To locate the share of Ga replaced by Al at which Ga5InN6 (Cm) attains a band gap of 2.46 eV within 0.07 eV, we performed PBEsol calculations in SIESTA at several settings. Only the settings 0, 20, 60, 80 and 100 % are admissible in the runs, which means that the search proceeds over these values alone.

We begin at 0 %, where the calculation yields 1.27 eV. With the first run placed at the outermost setting and its result below the target, every remaining candidate lies on one side. The next step is 60 %, and it gives 2.17 eV. Drawing a straight line through the two most recent results, we estimate that the target is reached near 79 %. We therefore run at 80 %, the closest available setting, and obtain 2.43 eV. Since this falls inside the tolerance, the search ends, after three runs in total.

Below, the runs are listed one by one in the order in which they were made.

```json
[
  {"share replaced (%)": 0, "band gap (eV)": 1.27},
  {"share replaced (%)": 60, "band gap (eV)": 2.17},
  {"share replaced (%)": 80, "band gap (eV)": 2.43}
]
```